### FeNi3Si2 (P-3m1): locating a target density as a function of pressure

The pressure required for the density of FeNi3Si2 (P-3m1) to reach 7.435 g/cm³, within a tolerance of 0.020 g/cm³, is located by a series of MACE-MPA-0 runs in MACE. Only the settings 0, 3, 6 and 12 GPa were accessible to the calculations.

An initial run at 0 GPa yields 7.316 g/cm³.

Because pressure raises the density and the current value was too low, 6 GPa was chosen for the next run, giving 7.528 g/cm³.

From a straight line through the two most recent results, the target is expected at about 3.4 GPa. At 3 GPa, the nearest available setting, 7.427 g/cm³ is obtained.

The tolerance is therefore satisfied, and the search was completed after three runs.